## Matching a set maximum zone-centre phonon frequency without LO shift within a group of crystals that contain tellurium

A maximum zone-centre phonon frequency without LO shift of 271.3 cm⁻¹, within 8.0 cm⁻¹, is sought among 10 crystals that contain tellurium. Candidates are calculated one after another with PET-OMat-S in UPET 0.3.1.

Earlier calculations give the mean nearest-neighbour distance of each candidate. The table below lists them.

| candidate | structure | mean nearest-neighbour distance (Å) |
|---|---|---|
| Al3CuAs2Te2 | P-4m2 | 2.5254 |
| Ca2Ag2TeC | P-6m2 | 2.7101 |
| Pb6Te3SeS2 | Pmmm | 3.1052 |
| W5Te8 | P-3m1 | 2.7285 |
| Sc3Te3N | P-62m | 2.4419 |
| LiGaTeS | Aem2 | 2.4452 |
| AlAgTe2 | P-42_1m | 2.7942 |
| InCuTe2 | R-3m | 2.8712 |
| GaMo4Te8 | F-43m | 2.6528 |
| MgPb2Te2Se | I4/mmm | 2.8907 |

Among crystals that contain tellurium, a larger mean nearest-neighbour distance mostly goes with a lower maximum zone-centre phonon frequency without LO shift, according to earlier results. The search made use of this.

1. The search starts with LiGaTeS. The result is 361.8 cm⁻¹.
2. This is too high. A crystal with a larger mean nearest-neighbour distance is next. This is Al3CuAs2Te2, with a mean nearest-neighbour distance of 2.5254 Å. It gives 364.1 cm⁻¹.
3. For Al3CuAs2Te2, the value went the wrong way. So the mean nearest-neighbour distance alone does not decide the result. The search goes on. Since the value exceeds the target, we choose a larger mean nearest-neighbour distance: GaMo4Te8 (2.6528 Å), which gives 269.3 cm⁻¹.

The crystal meets the condition. The search took three runs.